For 13 crystals of space group R-3m that contain oxygen, the task is to find one whose longitudinal speed of sound equals 6.05 km/s within 0.20 km/s, by calculating the longitudinal speed of sound of single candidates in the unnamed code with PBEsol.

Earlier calculations provide the mean nearest-neighbour distance for every candidate, as shown below.

```
candidate   mean nearest-neighbour distance (Å)
Cs2Sn2O3                                   2.38
KBiO2                                      2.51
MoGeO2                                     2.10
Mg2GaIn3O8                                 2.05
AgAu3O2                                    2.07
Zn2GaIn3O8                                 2.04
NiO                                        2.06
Mg3ZnGe2O8                                 1.87
Mg3ZnSi2O8                                 1.78
CuPdO2                                     1.95
Mg3ZnSn2O8                                 2.01
GaIn3Cd2O8                                 2.10
Cu3AgO2                                    1.89
```

Earlier results for crystals of space group R-3m that contain oxygen show that those with a larger mean nearest-neighbour distance mostly have a lower longitudinal speed of sound. This is used to guide the choice of candidates. Starting with GaIn3Cd2O8, a value of 5.52 km/s was obtained. To bring the value up, the next pick had a smaller mean nearest-neighbour distance. It was Zn2GaIn3O8, whose mean nearest-neighbour distance was 2.04 Å, and the result was 6.04 km/s. This is within the tolerance of the target, so this crystal is the one sought, and the search was ended after two runs.